Finding the biaxial strain in the (100) plane at which Fe2PdRu (P4/mmm) reaches a target volume per atom

For Fe2PdRu (P4/mmm), the biaxial strain in the (100) plane giving a volume per atom of 12.945 Å³ within 0.005 Å³ is located with PBEsol calculations in VASP. Runs exist for -1.5, -0.75, 0, +0.75 and +1.5 % and for no other setting.

At 0 %, the first run yields 13.000 Å³. The current value is too high, and stretching a crystal usually gives it more volume. Accordingly, -0.75 % is tried next and yields 12.971 Å³. A straight line through the last two runs reaches the target at about -1.42 %. The nearest available setting, -1.5 %, gives 12.943 Å³. This lies within tolerance, so the search stops after three runs.